At which biaxial strain in the (001) plane does the density of MgZnO2 (Cm) reach 4.33 g/cm³, within 0.01 g/cm³? This is determined by calculations with PBEsol in VASP. No settings other than -1.6, -0.8, 0, +0.8 and +1.6 % were considered in the calculations.

The search is started at 0 %, where 4.26 g/cm³ is obtained.

The next run used -1.6 %, which gave 4.33 g/cm³. This setting was chosen on the side indicated by physics, since stretching a crystal usually lowers its density and the preceding value was too low. This meets the target: at -1.6 %, 4.33 g/cm³ is obtained. In total, two runs were made.